## Target volume per atom for CdSe (zinc blende), varying the biaxial strain in the (001) plane

Target: a volume per atom of 28.811 Å³ for CdSe (zinc blende), within 0.020 Å³, to be reached by adjusting the biaxial strain in the (001) plane. Runs use r2SCAN+rVV10 in VASP. We can run at -1, 0, +1 and +2 %, nothing in between.

First run at 0 % gives 28.590 Å³.
Next run: +2 %, chosen because the value is too low and stretching a crystal usually gives it more volume. It gives 28.820 Å³.
Target reached within the tolerance after two runs, so no further runs are needed.